Using PBEsol in SIESTA, we searched for the biaxial strain in the (110) plane at which the maximum atomic spin moment of Mn2Co2N (P4/mmm) equalled 1.91 μB within 0.01 μB. Only -2, -1, 0, +1 and +2 % were open to calculation, so the answer had to be chosen from among these values.

We began at 0 % and obtained 1.98 μB. The value was too high. Since one run could not tell us the direction, we tried -2 % next and obtained 1.85 μB. According to a straight line through the two latest points, the target lay near -1.1 %. A run at -1 %, as close to this as possible, gave 1.91 μB. The search was finished after three runs: at -1 %, the value came to 1.91 μB.